For GeS (R3m), the question was at which share of S replaced by Se its transverse speed of sound would equal 2.26 km/s, to within 0.02 km/s. Runs with rev-vdW-DF2 in CP2K 2026.2 were made to answer it. Only the settings 0, 25, 50 and 100 % were available for the runs.

The search began at 50 %, which gave 2.34 km/s. The value lay above the target, but one run did not indicate the direction of change. A second run at 0 % gave 2.63 km/s. Since the last step had led away from the target, the search turned to the other side, to 100 %, which gave 2.22 km/s. The target of 2.26 km/s lay between the results for 50 % and 100 %, which were neighbouring settings, but neither result was within the tolerance. The closer of the two was 100 %, with 2.22 km/s. A straight line between the two results reached the target at about 83 %.